Question: at which shear strain between [010] and [001] does the mean nearest-neighbour distance of GaIn2BP4 (Pm) come to 2.205 Å, within 0.001 Å? I answer it with PET-OMat-S+D3(BJ) calculations in UPET. I can only run the calculation at 0, +1.5, +3 and +4.5 %.

First run, at 0 %: 2.215 Å.
Since the first run sat at an extreme setting and gave too high a value, only one direction is left to search. The next run used +3 %. It gave 2.209 Å.
From a straight line through the last two runs: about +5.0 %. Next run at +4.5 %, the closest I can use. Result: 2.205 Å.
That meets the target of 2.205 Å, and I end the search.